The mean nearest-neighbour distance of crystals that contain cobalt: locating a match

We look for a crystal with a mean nearest-neighbour distance of 2.55 Å within 0.02 Å among 11 crystals that contain cobalt. Each candidate gets its own PBEsol calculation in VASP 6.6.1.

The mean atomic mass is known beforehand for every candidate, as the table shows.

```
candidate       structure  mean atomic mass (u)
CoIrRu               I4mm                 117.4
Al6CoRhRu4           P4mm                  60.7
FeCo3Pt2             P3m1                 103.8
Fe4CoCuO8           F-43m                  33.8
Co2Ni3Si10           R-3m                  38.3
CoSbS                Pbca                  70.9
Co4PtRu2Si2Ge2       P3m1                  75.9
Ta4Co7Cu             C2/m                 100.0
AlCoRu               Cmcm                  62.3
TiV3Co2Pd2Si4          Pm                  53.6
Mg2CdCoO4              Pm                  35.5
```

Earlier results for crystals that contain cobalt show that those with a higher mean atomic mass mostly have a larger mean nearest-neighbour distance. We use this to guide the choice. CoSbS comes first. Its mean nearest-neighbour distance is 2.33 Å. We need a higher mean atomic mass and take Ta4Co7Cu, with 100.0 u. It returns 2.47 Å. Fitting a straight line to the last two results places the target at a mean atomic mass of about 116.6 u. CoIrRu, at 117.4 u, is the closest of those left, and its result is 2.56 Å. That matches the target 2.55 Å within the tolerance, and the search stops at this crystal after three runs.